# Maximum zone-centre phonon frequency without LO shift across crystals of space group R-3m: locating a match

One candidate at a time, optB88-vdW calculations in SIESTA give the maximum zone-centre phonon frequency without LO shift of 12 crystals of space group R-3m until one reaches 607 cm⁻¹, within 60 cm⁻¹. Earlier calculations give the mean nearest-neighbour distance of each candidate:

```
candidate  mean nearest-neighbour distance (Å)
Ba2N                                    2.7455
Sr2NF                                   2.6207
Ge2SeS                                  2.7977
ZnSnN2                                  2.2664
SnCN2                                   1.5976
GaInN2                                  2.2327
AuO2                                    2.1468
SrPbF4                                  2.5134
CaCN2                                   1.5592
ZnSiN2                                  2.0123
ZnGeN2                                  2.1157
HfIN                                    2.4587
```

Among crystals of space group R-3m, those with a larger mean nearest-neighbour distance mostly have a lower maximum zone-centre phonon frequency without LO shift, according to earlier results. The choice follows that. ZnSiN2 comes first, with a maximum zone-centre phonon frequency without LO shift of 701 cm⁻¹. Above target, so ZnGeN2 is chosen for its larger mean nearest-neighbour distance of 2.1157 Å. It yields 611 cm⁻¹. That matches 607 cm⁻¹ within the tolerance, so this is the crystal.